Calculations with PBEsol in GPAW were performed for one candidate at a time, in order to identify among 10 single layers one whose work function is 5.3 eV, within 0.1 eV. The mean nearest-neighbour distance of each candidate, as known from earlier calculations, is listed in the following table.

| candidate | mean nearest-neighbour distance (Å) |
|---|---|
| NbW3Se8 | 2.53 |
| NbW3S8 | 2.40 |
| NiBi2Te4 | 2.86 |
| NbSeS | 2.50 |
| Y3I2Cl | 2.84 |
| TiSe2 | 2.53 |
| Ge2Sb2Te | 2.64 |
| WMoTe2Se2 | 2.58 |
| CoTe2 | 2.51 |
| SiSnSe4 | 2.52 |

The selection was guided by earlier results for single layers, in which a larger mean nearest-neighbour distance is mostly accompanied by a smaller work function. The first candidate is WMoTe2Se2, whose work function was calculated as 4.6 eV. A crystal with a smaller mean nearest-neighbour distance was needed after this low value, and NbW3S8, at 2.40 Å, was calculated, giving 5.8 eV. A straight line through the last two results places the target at a mean nearest-neighbour distance of about 2.48 Å. Of the remaining candidates, NbSeS comes nearest (2.50 Å), and it gave 5.8 eV. As the value exceeded the target, NbW3Se8, whose mean nearest-neighbour distance is larger at 2.53 Å, was calculated next and gave 5.3 eV. Since the result corresponds to the target of 5.3 eV, this crystal was taken as the one sought.